### Sr2TiSnO6 (P4/mmm): setting the volume per atom by varying the pressure

The aim is to find the pressure that brings the volume per atom of Sr2TiSnO6 (P4/mmm) to 12.665 Å³, with a tolerance of 0.030 Å³. Runs were done with PET-MAD-S 1.6 in UPET 0.3.1. Runs can only be performed at the following settings: 0, 2, 4 and 8 GPa.

The first run, at 2 GPa, gives 12.537 Å³. The value so far is too low. Since pressure lowers the volume per atom, the next run uses 0 GPa, which gives 12.682 Å³. The target is reached at 0 GPa, where 12.682 Å³ is obtained. This took two runs.